The aim here is to find the strain along [1-100] under uniaxial stress at which the volume per atom of AlGa5As5P (P3m1) comes to 23.244 Å³, within 0.007 Å³. Each step is a SevenNet-0 calculation run in SevenNet. Since calculations could be done at 0, +0.5, +1 and +1.5 % only, the question must be answered among these values.

At +1.5 %, the starting point, the result is 23.389 Å³. The value so far is too high. Since stretching a crystal usually gives it more volume, the next setting to try is +1 %, which gives 23.341 Å³.

A straight line through the last two runs reaches the target at about -0.01 %. The nearest available setting is 0 %, which gives 23.243 Å³. This is within the tolerance, so the search ends here.